# Searching films with (110) faces for a chosen electron affinity

We search 11 films with (110) faces for an electron affinity of 2.7 eV, within 0.2 eV. Candidates are calculated one by one with PBEsol in ABINIT. All crystal structures had been relaxed with PBE before these calculations.

From earlier calculations, the candidates have these band gaps:

| candidate | crystal structure | film | band gap (eV) |
|---|---|---|---|
| BP(110) | zinc blende | 9.6 Å | 0.4 |
| Hg3TeS2(110) | – | 7 Å, S at the surface | 0.3 |
| GaP(110) | zinc blende | 5.8 Å | 0.4 |
| Si7Te2S12(110) | – | 14 Å, Te at the surface | 1.6 |
| HgTe(110) | – | 7 Å, Te at the surface | 0.7 |
| SiS2(110) | – | 14 Å, S at the surface | 2.4 |
| Rb2KCl3(110) | – | 8 Å, Rb at the surface | 4.1 |
| KCl(110) | – | 8 Å, K at the surface | 4.1 |
| Hg3TeSe2(110) | – | 7 Å, Se at the surface | 0.5 |
| AlP(110) | zinc blende | 17.5 Å | 1.1 |
| KNa2Cl3(110) | – | 8 Å, Na at the surface | 3.4 |

Earlier results on films with (110) faces show band gap and electron affinity moving in opposite directions in most cases. So a larger band gap points to a smaller electron affinity.

Starting with AlP(110), we obtain 4.6 eV. We need to come down, so we choose KNa2Cl3(110), whose band gap is larger, at 3.4 eV. This gives 2.6 eV. This crystal fits. No further candidate is needed.